## A wanted elastic constant C13 among crystals of three elements

The search is among 13 crystals of three elements. The target is an elastic constant C13 of 43.05 GPa, within 3.00 GPa. Calculations are made singly, with PBEsol in VASP 6.6.1.

Earlier work provides volume per atom for each candidate, as listed in the following table.

```
candidate	structure	volume per atom (Å³)
Al4As3P	I-42m	22.3
BaAlSn	P-6m2	31.2
MgCd2S3	P3m1	24.0
MgGa2Se4	I-42m	24.7
Ga2CdSe4	I-4	25.3
SrCd2Bi2	P-3m1	31.6
HgCdSe2	R3m	28.6
Zn3HgTe4	P3m1	29.5
Hf2TiN3	I4/mmm	10.8
CaCo2Ge2	I4/mmm	15.7
Y3Mg2Al	P-3m1	25.0
CaPdTe	I4_1md	24.4
InCu2Ag	P-3m1	15.7
```

Earlier results for crystals of three elements show that those with a larger volume per atom mostly have a lower elastic constant C13. This is used to guide the choice. For Y3Mg2Al, taken first, an elastic constant C13 of 16.05 GPa is found. The value is too low. The next candidate, Al4As3P, has a smaller volume per atom (22.3 Å³). For it, 57.37 GPa is obtained. A linear estimate points to a volume per atom of about 23.2 Å³. Among the remaining crystals, MgCd2S3 is closest (24.0 Å³). For it, 42.61 GPa is found. This is the crystal that was looked for, and the search ends.